At which strain along [001] under uniaxial stress does the uniaxial stress of AgNbO3 (Cmcm) reach 1.3 GPa, within 0.3 GPa? We answer this with PET-OMAD-S calculations in UPET 0.3.1. The available settings are -1, -0.5, +0.5 and +1 %. No other settings can be run.

The first run, at −1 %, gives −3.0 GPa.

The current value is too low, and more stretching needs more tensile stress. We therefore try +0.5 % and get 1.4 GPa.

That is close enough to 1.3 GPa. The search stops after two runs.

Exactly 1.3 GPa would need about +0.466 %, by interpolation between runs.